At what share of Ga replaced by Al is the lattice parameter a of GaS (R-3m) equal to 3.6572 Å, within 0.0005 Å? rVV10 calculations in VASP 6.6.1 give the answer. The search is limited to 0, 7.14, 12.5 and 25 %, as runs at other settings are not possible.

The search starts at 7.14 %, with a result of 3.6591 Å. Too high. One point gives no direction, so the next run is at 12.5 %, with 3.6574 Å. Close enough to the target. Search finished after two runs.